We want to know at which pressure the lattice parameter b of BaSrTi2O6 (Pmm2) comes to 7.74 Å, give or take 0.01 Å. The calculations were done with PBEsol in VASP. I should say that runs are possible at 0, 3, 6 and 9 GPa and at nothing in between.

The first run, at 0 GPa, gave 7.85 Å. Up to now the value is too high. It is known that pressure usually shortens the lattice parameters. Following that, the search moves on to 6 GPa, where the result is 7.78 Å. A linear estimate from the last two runs gives about 9.4 GPa. The next run was therefore at 9 GPa, the nearest available setting, with a result of 7.75 Å. That meets the target within the tolerance, so there was no need to go further. In all, the search used three runs.